Search for the pressure at which NbN (WC type) reaches a target mean nearest-neighbour distance

The target is a mean nearest-neighbour distance of 2.1846 Å for NbN (WC type), with an accepted deviation of 0.0010 Å. The required pressure is found from a series of LDA calculations in Quantum ESPRESSO. Runs are possible at the following settings only: 0, 2.5, 5 and 10 GPa.

The search is started at 0 GPa, where 2.2038 Å is found.

Because pressure usually brings the atoms closer together and the current value is too high, 5 GPa is chosen for the next run. It yields 2.1939 Å.

A linear estimate places the target at about 9.7 GPa. Since 10 GPa is the nearest setting available, the next run is made there, with a result of 2.1846 Å.

The search therefore ends, the target of 2.1846 Å having been reached within the tolerance after three runs.